Finding a target density of states near the Fermi level among crystals that contain molybdenum

The task is to find, among 8 crystals that contain molybdenum, one with a density of states near the Fermi level of 0.358 states/eV per atom, within 0.006 states/eV per atom. Candidates are calculated one by one with LDA in VASP. The atomic positions and cells were relaxed with PBE+D3(BJ) before this step. The table gives the mean atomic mass, known for all candidates.

| candidate | structure | mean atomic mass (u) |
|---|---|---|
| ZrMoPBr | Pmm2 | 75 |
| NbMoSe3S | P3m1 | 76 |
| Mo4Te3 | R-3m | 110 |
| VMo2Se3S3 | P3m1 | 64 |
| NbMo2Se3S3 | P3m1 | 69 |
| TaMoSe2S2 | P3m1 | 83 |
| TaMoS4 | P-6m2 | 68 |
| ReMoSe3S | P3m1 | 92 |

Among crystals that contain molybdenum, earlier results link the two properties. When the mean atomic mass is higher, the density of states near the Fermi level is mostly higher. The choice follows this.

Start with NbMoSe3S. Result: 0.466 states/eV per atom. Too high. Next comes a crystal with a lower mean atomic mass, VMo2Se3S3 (64 u). Result: 0.339 states/eV per atom. The last two results define a straight line. It meets the target near a mean atomic mass of 66 u. Closest left: TaMoS4, at 68 u, giving 0.396 states/eV per atom. Summary of the search. Expected range of the mean atomic mass: 64 u to 68 u. Untried candidates in that range: none. Closest result: VMo2Se3S3, with 0.339 states/eV per atom. The search ends without finding the wanted crystal.